# Tuning the density of Si3Ge5 (Cm) by strain along [010] under uniaxial stress

Calculations with PBE in GPAW are used to find the strain along [010] under uniaxial stress at which the density of Si3Ge5 (Cm) comes to 4.159 g/cm³, to within 0.004 g/cm³. Calculations are available only at -3, -2, -1 and 0 %.

A first calculation at 0 % yields 4.128 g/cm³. So far the result is too low. It is known that stretching a crystal usually lowers its density. The search therefore moves to -2 %, and the result there is 4.184 g/cm³. A straight line through the two most recent results suggests the target near -1.1 %. The closest available setting is at -1 %, and there the value is 4.158 g/cm³. The value is thus close enough to the target of 4.159 g/cm³, and the search concludes.